For Si3N4 (P31c), the biaxial strain in the (0001) plane giving a density of 3.16 g/cm³, with a tolerance of 0.01 g/cm³, was searched for. The calculations were carried out at the PBE level using VASP 6.6.1. For this search, computations are limited to the settings -3, -2, -1 and 0 %.

A first calculation was made at 0 %, yielding 3.12 g/cm³. A value that is too low has been obtained up to this point. Since stretching a crystal usually lowers its density, the setting -2 % is selected next, and the result is 3.21 g/cm³. Drawing a straight line through the last two points yields about -0.9 % for the target. The next run was therefore performed at -1 %, giving 3.16 g/cm³. The target of 3.16 g/cm³ is thus met within the tolerance, and the search is ended after three runs.